### Matching a set band gap among crystals that contain scandium

Which of 10 crystals that contain scandium has a band gap of 1.56 eV, within 0.10 eV? The band gap is calculated with PBEsol in CP2K 2026.2, one candidate at a time. All crystal structures had first been relaxed with r2SCAN.

Already available for all candidates is the mean atomic mass:

| candidate | structure | mean atomic mass (u) |
|---|---|---|
| ScAlN2 | Pna2_1 | 24.99 |
| Ba2ScBiO6 | P4/mmm | 62.46 |
| LuScAl2Se6 | P2_1/c | 74.77 |
| LaScO3 | C2/m | 46.37 |
| ScN | rock salt | 29.48 |
| Mg2ScTaO6 | P4/mmm | 37.05 |
| LaScGa2O6 | I-42m | 41.93 |
| Sc2AlGaO6 | R3 | 28.26 |
| ScGe2BiO6 | Amm2 | 49.52 |
| ScGeBiTe4 | Cccm | 119.57 |

Guide for crystals that contain scandium, from earlier results: a higher mean atomic mass mostly comes with a smaller band gap. For LaScGa2O6, the first candidate, the result is 3.11 eV. The result exceeds the target, so the search moves to a higher mean atomic mass: Ba2ScBiO6 (62.46 u) yields 0.00 eV. A straight line through the last two results puts the target at a mean atomic mass of about 52.16 u. Of those left, ScGe2BiO6 comes nearest (49.52 u) and gives 0.00 eV. That is too low, so a crystal with a lower mean atomic mass is next: LaScO3, at 46.37 u. It gives 2.90 eV. After four runs, the search stops without a result. The results so far and the rule behind the search put the mean atomic mass of the wanted crystal between 46.37 u and 49.52 u. No untried candidate lies in that range. The closest result was LaScO3, with 2.90 eV.